Finding the strain along a shortest lattice vector under uniaxial stress that gives WS2 (single layer) a desired mean nearest-neighbour distance

The aim here is to find the strain along a shortest lattice vector under uniaxial stress at which WS2 (single layer) has a mean nearest-neighbour distance of 2.407 Å to within 0.001 Å. We address this with rSCAN in GPAW 26.7.0. Runs are available at 0, +1.5, +3 and +4.5 % and at no other settings.

The first run, at +3 %, gives 2.398 Å.

This is too low. We needed a second point to see which direction helps and chose 0 %, which gives 2.407 Å.

This is close enough to 2.407 Å to satisfy the tolerance, and the search stops at this point.